The aim is to find the biaxial strain in the (001) plane that brings the in-plane stress of HfGeO4 (Cmmm) to -6.2 GPa, within 1.0 GPa. We answer this with LDA in VASP. The available settings are limited to -3, -1.5, +1.5 and +3 %.

A first run at -3 % gives a value of -14.1 GPa. We know that more stretching needs more tensile stress. As the present value is too low, the search continues with +1.5 % and obtains 6.1 GPa. The last two runs define a straight line that meets the target at about -1.2 %. We therefore calculate at -1.5 %, the nearest option, which gives -6.8 GPa. This satisfies the tolerance, and the search concludes.